## Finding a target minimum optical phonon frequency among crystals of space group R3m

Sought is a crystal among 10 crystals of space group R3m whose minimum optical phonon frequency is 137.90 cm⁻¹ (within 4.00 cm⁻¹). Candidates are calculated one after the other with PBEsol, using Quantum ESPRESSO.

The mean nearest-neighbour distance of each candidate, known from earlier calculations, is listed in the table below.

| candidate | mean nearest-neighbour distance (Å) |
|---|---|
| HfNbC | 2.1954 |
| YGaN2 | 2.0287 |
| Al5As4P | 2.4291 |
| Al2TeC | 2.1420 |
| BeCdSeS | 2.2284 |
| CuTeCN | 1.5688 |
| Pb2ClF3 | 2.5210 |
| Cd4Te2SeS | 2.6562 |
| AlN | 1.8945 |
| MgAlGaO4 | 1.9288 |

The candidates were chosen with the help of a trend seen in earlier results for crystals of space group R3m: where the mean nearest-neighbour distance is larger, the minimum optical phonon frequency is mostly lower.

1. A first calculation for Al2TeC yields 108.15 cm⁻¹.
2. The result is below the target. AlN, whose mean nearest-neighbour distance is smaller (1.8945 Å), is calculated next, and 136.23 cm⁻¹ is obtained.

Since the result lies within the tolerance of the target, the search among the crystals is ended here, after two runs.